Which of 14 crystals of the Cu3Au type has a transverse speed of sound of 2.89 km/s, within 0.09 km/s? We calculate the transverse speed of sound one candidate at a time with MACE-MPA-0 in MACE 0.3.16.

The table gives the known mean atomic mass of every candidate.

| candidate | mean atomic mass (u) |
|---|---|
| Fe3Pt | 90.65 |
| Au3Pd | 174.33 |
| SrPb3 | 177.30 |
| La3Al | 110.93 |
| NbNi3 | 67.25 |
| NbRh3 | 100.41 |
| AgPt3 | 173.28 |
| Pd3Ru | 105.08 |
| TiAl3 | 32.20 |
| TaRh3 | 122.42 |
| Co3Pt | 92.97 |
| Ni3Sn | 73.70 |
| VRh3 | 89.92 |
| Ti3Au | 85.14 |

For crystals of the Cu3Au type, earlier results link a higher mean atomic mass mostly to a lower transverse speed of sound. This guides the selection. We start with SrPb3, whose transverse speed of sound comes out as 1.33 km/s. The result falls short of the target. Next is La3Al, with a lower mean atomic mass of 110.93 u, which yields 2.00 km/s. The value is too low. NbNi3, with a lower mean atomic mass (67.25 u), gives 2.91 km/s. This crystal is the one sought, and the search ends.